We require the thickness of a film with (0001) faces that brings the mean nearest-neighbour distance of Zr (P6/mmm) to 2.9289 Å (tolerance 0.0040 Å). Runs were made with SevenNet at the SevenNet-0 level. Calculations can only be run at the following settings: 5.2, 8.3, 11.4 and 14.5 Å.

The initial run was made at 5.2 Å and gave 2.8472 Å. Because the first setting was at the edge of the range and its value was too low, the remaining settings all lie in one direction. 11.4 Å follows and returns 2.9277 Å. This meets the target of 2.9289 Å within tolerance. The search is complete after two runs.